Finding the number of layers that gives WSe2 (P6_3/mmc) the wanted ionisation energy

The goal is an ionisation energy of 5.32 eV for WSe2 (P6_3/mmc), within 0.01 eV. We vary the number of layers and calculate each setting with rev-vdW-DF2 in Quantum ESPRESSO 7.5. Only 1, 2, 3 and 5 layers are available as settings for the runs.

The first run, at 5 layers, gives 5.10 eV. We begin at the edge of the range and get a value that is too low. This leaves one direction open, so we continue with 3 layers and obtain 5.15 eV. The last step goes the right way but not far enough, so we continue to 1 layer. It gives 5.32 eV. That is within the tolerance, so no further runs are needed.